The target is a band gap of 1.172 eV, with a tolerance of 0.100 eV, and the candidates are 12 crystals that contain indium. Their band gap is calculated individually with rSCAN in VASP. The geometries on which these values rest were obtained by relaxation with LDA.

Known values of the mean atomic mass for the candidates are as follows.

| candidate | structure | mean atomic mass (u) |
|---|---|---|
| Sc4InN5 | R-3m | 36.5 |
| ScGaIn2O6 | R3 | 44.0 |
| GaInBi2 | R3m | 150.6 |
| InNiPt2 | C2/m | 140.9 |
| InHO2 | Pmn2_1 | 37.0 |
| Al3In2As5 | R3m | 68.5 |
| InBiO4 | Cmcm | 64.6 |
| VInO4 | Cmcm | 38.3 |
| ScGa2InO6 | R3 | 39.5 |
| ScIn3O6 | R3 | 48.5 |
| InCuSe | Cmme | 85.8 |
| In2Cu2Se3S | C2 | 78.2 |

For crystals that contain indium, previous calculations indicate that the band gap is mostly smaller where the mean atomic mass is higher. The candidates are selected on this basis.

InNiPt2 is calculated first and gives 0.000 eV. Too low a result calls for a lower mean atomic mass. The candidate InCuSe, at 85.8 u, gives 0.000 eV. This is too low, so a crystal with a lower mean atomic mass is taken next: ScIn3O6, with a mean atomic mass of 48.5 u. It gives 2.931 eV. A linear estimate from the last two results puts the target near a mean atomic mass of 70.9 u. The closest remaining candidate is Al3In2As5, with 68.5 u, which yields 1.208 eV. This crystal is therefore the one sought, and the search ends.